The ionisation energy of films that contain silicon: a search for a set value

We look for an ionisation energy of 4.69 eV, within 0.07 eV, among 10 films that contain silicon. Each candidate is calculated separately. The method is r2SCAN, the unnamed program.

Earlier calculations give the band gap of each candidate. The table below lists them.

\begin{tabular}{lrrr}
\hline
candidate & crystal structure & film & band gap (eV) \\
\hline
Cd2SiSnP4(100) & I-4 & 5.8 Å & 1.146 \\
Ag2SiSe3(010) & Cmc2\_1 & 10.8 Å & 1.441 \\
Sc2TiSiO7(010) & Cm & 13.0 Å & 4.272 \\
Cu2SiSe3(010) & Cc & 11.6 Å & 0.486 \\
Th5Si5Se4O16(110) & – & 13 Å, Se at the surface & 1.998 \\
SiO2(010) & Pna2\_1 & 10.7 Å & 4.446 \\
SrCu2SiS4(100) & I-42m & 15.3 Å & 1.702 \\
Mg2Si(311) & antifluorite & 11.4 Å & 0.195 \\
Si3Ge(11-20) & R3m & 7.8 Å, H-capped & 1.421 \\
Zn2SiO4(010) & Pbam & 9.4 Å & 2.628 \\
\hline
\end{tabular}

Among films that contain silicon, a larger band gap mostly goes with a higher ionisation energy. Earlier results show this. It guides our choice. The search begins with SiO2(010), which gives 8.27 eV. This lies above the target. So we move to a smaller band gap. Cu2SiSe3(010) has 0.486 eV and gives 5.29 eV. Too high. We need a smaller band gap, so we take Mg2Si(311) (0.195 eV). It gives 3.71 eV. This search finds no crystal. The results so far suggest a band gap between 0.195 eV and 0.486 eV. The rule of the search suggests the same. But no candidate left to try lies in that range. Of all results, Cu2SiSe3(010) came closest, at 5.29 eV.